# Searching crystals of four elements for a wanted effective electron mass

Among 12 crystals of four elements, we look for an effective electron mass of 0.160 mₑ. Anything within 0.020 mₑ will do. The effective electron mass comes from r2SCAN+rVV10 calculations in the unnamed plane-wave code, done for one candidate after another. The table below lists the band gap for each candidate. These values come from earlier calculations.

```
candidate,structure,band gap (eV)
LaLuZr2O7,Imma,3.558
HfGe2SnO6,P4/mmm,1.756
TaInGe2O6,P4/mmm,1.022
GaIn3Se3S,P3m1,0.903
Y2SiGeO7,Cm,5.079
KHf2BiO6,I-42m,2.826
LaYGeI2,P2/m,0.413
LaGaBi2O6,R3,2.906
Mg2Cd4Se5S,P3m1,1.494
Ca2ZrGeO6,Amm2,3.760
Cr2SiGeSe6,R3,1.232
Sr2ZrHfO6,P4mm,4.055
```

In earlier results for crystals of four elements, band gap and effective electron mass mostly rise together. So we pick candidates by their band gap.

We begin with KHf2BiO6. Its calculated effective electron mass is 0.467 mₑ. Since the value exceeds the target, the next candidate should have a smaller band gap. This is Mg2Cd4Se5S, at 1.494 eV, which yields 0.156 mₑ. We have found the crystal we were looking for. The search is over.